The study seeks the strain along [11-20] under uniaxial stress at which YScIn2N4 (R-3m) has a mean nearest-neighbour distance of 2.328 Å, within 0.003 Å. We run MACE-MPA-0 in MACE to find it. Runs are available at -4.5, -3, -1.5 and 0 % and at no other setting.

The search begins at 0 %, which gives 2.345 Å.

With the value too high, the study turns to the side that the physics favours, because stretching a crystal usually moves its atoms apart. It runs -1.5 % and obtains 2.326 Å.

That meets the target of 2.328 Å within the tolerance, and the search stops after two runs.

From an interpolation between the runs, we estimate that -1.34 % gives exactly 2.328 Å.